This search fixes the strain along [100] under uniaxial stress for which Mg2As2O7 (C2/m) reaches a volume per atom of 11.924 Å³, give or take 0.010 Å³. Calculations: r2SCAN, VASP. We can run the calculations only at -2, -1, 0, +1 and +2 %.

We begin with 0 %, which yields 11.802 Å³.

The value so far is too low. Since stretching a crystal usually gives it more volume, the next run moves to +2 %, which gives 11.919 Å³. This is within the tolerance, so the search stops here.